Which of 12 films that contain tellurium has an ionisation energy of 4.969 eV, within 0.050 eV? The ionisation energy is calculated with r2SCAN in the unnamed plane-wave code, one candidate at a time. Before the calculations, each structure was relaxed with PBEsol. Each candidate's band gap, known from earlier calculations, is shown in the table.

| candidate | crystal structure | film | band gap (eV) |
|---|---|---|---|
| GeSnSb2Te5(010) | Cm | 6.1 Å | 0.620 |
| GeBi2Te2Se2(10-11) | R-3m | 3.6 Å | 0.293 |
| Mn2TeSe(11-20) | R3m | 8.5 Å | 0.383 |
| ZnCd3HgTe5(010) | Cm | 9.1 Å | 1.707 |
| ScZn2Te3H(11-20) | P-6m2 | 7.8 Å | 0.969 |
| WTeO6(10-10) | R-3 | 4.4 Å | 1.510 |
| ZnBe2CdTe3Se(010) | Cm | 4.1 Å | 3.100 |
| Ge4Sn2Te3Se3(010) | Cm | 12.5 Å | 0.633 |
| In4Te3O3(010) | Cm | 8.3 Å | 1.172 |
| Pb5TeSeS3(11-20) | R3m | 8.6 Å | 1.447 |
| ScGe2SbTe5(010) | Cm | 8.9 Å | 0.317 |
| Zn5TeSe2S2(010) | Imm2 | 4.0 Å | 2.336 |

Earlier results for films that contain tellurium show that those with a larger band gap mostly have a higher ionisation energy. This guides the choice.

1. Starting with GeSnSb2Te5(010) gives 4.388 eV.
2. Below target, so the search moves to a larger band gap: In4Te3O3(010) at 1.172 eV gives 5.702 eV.
3. Drawing a straight line through the last two points suggests a band gap of roughly 0.864 eV, so ScZn2Te3H(11-20) (0.969 eV) is next. It gives 5.453 eV.
4. Linear estimate: a band gap near 0.574 eV. The closest remaining candidate is Ge4Sn2Te3Se3(010) at 0.633 eV, which yields 4.658 eV.

After four runs, the search ends with no crystal found. The rule behind the search, together with the results obtained, places the wanted band gap between 0.633 eV and 0.969 eV. None of the remaining untried candidates lies there. Closest: Ge4Sn2Te3Se3(010), with 4.658 eV.